Screening crystals of space group Cmcm by transverse speed of sound

To find a transverse speed of sound of 2.4 km/s, within 0.1 km/s, among 12 crystals of space group Cmcm, we evaluate the candidates one at a time with SevenNet-0 in SevenNet.

For each candidate, earlier calculations already provide the volume per atom. The following table summarises these values.

```
candidate  volume per atom (Å³)
MgMoO4                     13.9
TiVO4                      12.5
ThNaCuS3                   22.9
ZrHfAl6                    17.3
CaRuO3                     11.5
NdCN2F                     13.0
Rh2W                       14.6
Ca4BiSbO                   26.6
Sc2SnO5                    13.8
BaSO4                      17.6
Al2SnO5                    11.3
NbCrO4                     13.3
```

Among crystals of space group Cmcm, a larger volume per atom mostly goes with a lower transverse speed of sound, as earlier results show. The search uses this to pick candidates.

A calculation for Sc2SnO5, the first candidate, yields 3.6 km/s.

Since the value is too high, the search moves to BaSO4, whose volume per atom is larger at 17.6 Å³. Its result is 2.0 km/s.

From the last two results, a linear estimate places the target at a volume per atom of about 16.7 Å³. We choose ZrHfAl6, whose volume per atom of 17.3 Å³ is nearest, and obtain 2.4 km/s.

The search therefore ends with this crystal, after three runs.